Tuning the mean nearest-neighbour distance of MnCdCl4 (single layer) by biaxial strain in its plane

We searched for the biaxial strain in its plane that brought the mean nearest-neighbour distance of MnCdCl4 (single layer) to 2.595 Å, to within 0.001 Å, using PW91 calculations in SIESTA 5.4.2. Only a fixed set of settings was available for the simulations: 0, +1.2, +2.4 and +3.6 %.

A first calculation at +2.4 % yielded 2.605 Å. With the current value too high, the search drew on a basic fact: stretching a crystal usually moves its atoms apart. Following it, the next run was made at +1.2 % and gave 2.595 Å. This result fell within the tolerance, so no further runs were needed. In all, the search took two runs.